Matching a target formation energy within crystals of space group Cm

11 crystals of space group Cm are candidates. Target formation energy: -0.43 eV/atom, within 0.09 eV/atom. Each is calculated in turn with PBE in SIESTA.

Volume per atom for each candidate, from earlier calculations:

```
candidate,volume per atom (Å³)
Al5In3Sb4P2N2,23.85
Mg2SiGeO6,10.93
Lu2AlGaO6,13.12
Al2GaIn3As3N3,19.86
MgZn3CdO5,13.17
Si3Ge2Sn3,27.36
AlGa4InP6,22.08
YSc5InN7,12.26
Ga5InP6,22.20
Y2Sc3InSb6,28.03
Zr2Hf2CN3,12.25
```

Earlier results for crystals of space group Cm show that those with a larger volume per atom mostly have a higher formation energy. This guides the choice.

1. The first candidate, Mg2SiGeO6, gives -2.50 eV/atom.
2. That is too low, so the next candidate has a larger volume per atom: Ga5InP6, with 22.20 Å³. It gives -0.37 eV/atom.

This is the crystal sought, found after two runs.